To find the pressure that brings the mean nearest-neighbour distance of Cu2PI (P-6m2) to 2.34 Å (tolerance 0.01 Å), we ran a series of PBE+D3(BJ) calculations in VASP 6.6.1. Only the settings 0, 1.5, 3 and 6 GPa are accessible in the present set of runs.

Starting from 0 GPa, we obtain 2.38 Å.

At this stage the result was too high. It is known that pressure usually brings the atoms closer together, so 1.5 GPa was chosen next, giving 2.37 Å.

Linear estimation from the last two results places the target near 6.0 GPa, so we ran 6 GPa, which yields 2.34 Å.

The result agrees with the target of 2.34 Å within the tolerance, so the search stopped here.

All calculations from this search appear in the following table, in the order in which they were run.

| pressure (GPa) | mean nearest-neighbour distance (Å) |
|---|---|
| 0 | 2.38 |
| 1.5 | 2.37 |
| 6 | 2.34 |